Here's a search for the share of S replaced by Te at which HfSn3S8 (single layer) has a density of states near the Fermi level of 0.43 states/eV per atom (tolerance 0.03 states/eV per atom). All runs are LDA, done in GPAW. Before these calculations, the structures had been relaxed with r2SCAN, which is another method. Keep in mind that runs are only possible at 25, 50, 75 and 100 %, so the answer has to be one of those settings.

I started at 75 % and got 0.37 states/eV per atom. That falls short of the target. To find the direction, the second run is at 100 %, giving 0.50 states/eV per atom. So the search ends without a match. The results for 75 % and 100 % bracket 0.43 states/eV per atom, but both are outside the tolerance. The nearest is 75 % at 0.37 states/eV per atom, and a linear interpolation suggests the target would be reached at about 87 %.